The aim is to find the thickness of a film with (11-20) faces at which the minimum direct gap of BN (wurtzite) reaches 3.95 eV, within 0.03 eV. This is determined by calculations with PBE in the unnamed code. Calculations are available only at the following settings: 3.8, 5.1, 6.4 and 7.7 Å.

The search starts at 7.7 Å, with a result of 4.24 eV.

The first run used the extreme setting at one end of the available range, and its value was already too high. Only settings on one side of it could therefore bring the value down, and the next run used 6.4 Å, which gave 4.01 eV.

Moving further in the same direction, the next run at 5.1 Å gives 3.93 eV, since the last step was not sufficient.

This lies within the tolerance of the target value, and the search ends here.